## Mean nearest-neighbour distance of NbIrSi (Pnma) as a function of thickness of a film with (001) faces

The aim is the thickness of a film with (001) faces at which NbIrSi (Pnma) has a mean nearest-neighbour distance of 2.4705 Å, within 0.0020 Å. Runs with PBEsol in VASP are used to find it. The available settings are limited to 3.6, 7.3, 10.9 and 14.5 Å.

Starting at 14.5 Å gives a value of 2.4754 Å. With the extreme setting, the first result was too high. The search therefore continued on the one remaining side with 7.3 Å, which gave 2.4645 Å.

With the target between the values at 7.3 Å and 14.5 Å, the run at 10.9 Å comes next and gives 2.4701 Å. This lies within the tolerance of the target, so the search ends.